Calculations with SevenNet-l3i5 in SevenNet are run on one candidate at a time to find which of 11 crystals of space group F-43m has a maximum zone-centre phonon frequency without LO shift of 785.78 cm⁻¹, within 30.00 cm⁻¹. Listed below is the mean atomic mass of each candidate, known beforehand.

| candidate | mean atomic mass (u) |
|---|---|
| SiCO4 | 17.35 |
| HgSO4 | 49.44 |
| MgZrZnRu | 70.49 |
| Sc4ZnCdO8 | 34.69 |
| BaZrNbPbO6 | 62.47 |
| Li6AsClO5 | 17.85 |
| Cd4SiSnO8 | 51.74 |
| LiLaHfTiO6 | 46.82 |
| MgZnAl4O8 | 23.26 |
| NdTaZnPbO6 | 69.38 |
| CsRbSnCl6 | 61.09 |

Earlier results suggest that, within crystals of space group F-43m, the maximum zone-centre phonon frequency without LO shift is mostly lower where the mean atomic mass is higher. This informs the next choice.

1. The search starts with MgZrZnRu, which gives 262.85 cm⁻¹.
2. That is too low. The next candidate has a lower mean atomic mass: LiLaHfTiO6 (46.82 u), which gives 866.85 cm⁻¹.
3. The straight line through the two latest results meets the target at a mean atomic mass near 50.00 u. The next candidate, HgSO4 (49.44 u), returns 1027.12 cm⁻¹.
4. The rule of thumb fails for HgSO4, whose result lies further from the target. The mean atomic mass is not the only factor. The search goes on. As the value is above the target, NdTaZnPbO6 is chosen next for its higher mean atomic mass of 69.38 u. It yields 813.44 cm⁻¹.

Close enough to 785.78 cm⁻¹, so this crystal is the one looked for.